Search over biaxial strain in the (100) plane for a target mean nearest-neighbour distance of Zr2Hf2NbC3N2 (Imm2)

Goal: a mean nearest-neighbour distance of 2.1898 Å (tolerance 0.0050 Å) for Zr2Hf2NbC3N2 (Imm2), by adjusting the biaxial strain in the (100) plane. Method: PET-OMat-S in UPET 0.3.1. Only the settings -4.5, -3, -1.5 and 0 % are open to me for calculations.

I started at 0 % and obtained 2.2808 Å.

So far the result is too high. It is known that stretching a crystal usually moves its atoms apart. On that basis I continued with -3 %, which gave 2.2230 Å.

A straight line through the last two runs reaches the target at about -4.7 %. The nearest available setting is -4.5 %, which gave 2.1886 Å.

The result lies within the tolerance of the target, so no further runs are needed.